We search 13 films with (11-20) faces for a surface energy of 0.63 J/m², within 0.02 J/m², calculating one candidate after another with Stillinger-Weber in LAMMPS 22 Jul 2025. Earlier calculations provide the mean nearest-neighbour distance for every candidate, listed in the following table.

```
candidate           crystal structure    film  mean nearest-neighbour distance (Å)
ZnHg4S5(11-20)                    R3m   8.3 Å                               2.4748
Cd2HgSeS2(11-20)                 P3m1   8.5 Å                               2.5427
Cd2Hg2Te3Se(11-20)                R3m  11.6 Å                               2.7313
Zn4CdS5(11-20)                    R3m   7.7 Å                               2.3533
CdHgSeS(11-20)                    R3m   8.5 Å                               2.5502
CdS(11-20)                   wurtzite  10.3 Å                               2.5264
ZnCdSeS(11-20)                    R3m  10.0 Å                               2.4409
Cd4SeS3(11-20)                   P3m1  10.6 Å                               2.5360
Hg2TeSe(11-20)                    R3m  11.2 Å                               2.6750
Zn4CdSe5(11-20)                   R3m   8.1 Å                               2.4673
Zn3CdSe2S2(11-20)                P3m1  10.0 Å                               2.4095
ZnCd2S3(11-20)                   P3m1   8.1 Å                               2.4283
Zn3Te2Se(11-20)                  P3m1   8.4 Å                               2.5484
```

The choice follows a trend seen for films with (11-20) faces. Earlier results show that a larger mean nearest-neighbour distance mostly comes with a lower surface energy. The first calculation, for Cd2HgSeS2(11-20), gives a surface energy of 0.78 J/m². Too high, which points to a larger mean nearest-neighbour distance. Hg2TeSe(11-20), at 2.6750 Å, gives 0.45 J/m². The result falls short, so we pick CdHgSeS(11-20), whose mean nearest-neighbour distance is smaller at 2.5502 Å. We get 0.72 J/m². Look at the interval first. The rule and the results put the wanted mean nearest-neighbour distance between 2.5502 Å and 2.6750 Å. Then look at what is still untried: none of it lands in that interval. That leaves CdHgSeS(11-20) as the closest result, at 0.72 J/m², after three runs.